The task: find, among 10 crystals of three elements, a crystal whose Young's modulus is 40.15 GPa within 8.00 GPa. We run PBE in VASP, one candidate at a time.

The table shows the volume per atom of every candidate, taken from earlier calculations.

\begin{tabular}{lrr}
\hline
candidate & structure & volume per atom (Å³) \\
\hline
NaBSe2 & Amm2 & 26.0 \\
Li2CdPt & F-43m & 16.3 \\
TiWC2 & P4/mmm & 10.3 \\
LiPd2Sb & Heusler & 16.1 \\
Sc2PN & P4/mmm & 15.3 \\
YAlO3 & P3m1 & 12.6 \\
SnPb3Te4 & Pm-3m & 34.7 \\
K5Sr2P3 & I4/mmm & 34.4 \\
VCoSi2 & Pmmm & 11.8 \\
HgCdSe2 & R3m & 30.3 \\
\hline
\end{tabular}

Earlier results for crystals of three elements show that those with a larger volume per atom mostly have a lower Young's modulus. We use this to choose the next candidate.

For K5Sr2P3, the first candidate, the Young's modulus is 29.23 GPa.

That is too low, so the next pick has a smaller volume per atom: HgCdSe2, at 30.3 Å³. It gives 38.75 GPa.

That is close enough to 40.15 GPa. This crystal is the answer, and the search took two runs.